Finding the share of In replaced by Al for a target volume per atom in GaIn4P5 (R3m)

The question is at which share of In replaced by Al the volume per atom of GaIn4P5 (R3m) reaches 20.7 Å³, within 0.2 Å³. Calculations with MACE-MPA-0+D3(BJ) in MACE 0.3.16 answer it. Runs can be carried out at 0, 25, 50, 87.5 and 100 % and at no other settings.

The first setting tried is 100 %. The calculation gives 20.2 Å³. The first run was made at a setting at one end of the range, and its value was too low, so only settings on one side remain. The next run therefore uses 50 %, which gives 22.4 Å³. Drawing a straight line through the last two results gives about 89 % for the target. The nearest setting available is 87.5 %. It yields 20.7 Å³. This value is close enough to 20.7 Å³. The search ends after three runs.

The following table collects every run described so far. The rows follow the order of the calculations.

```
share replaced (%)	volume per atom (Å³)
100	20.2
50	22.4
87.5	20.7
```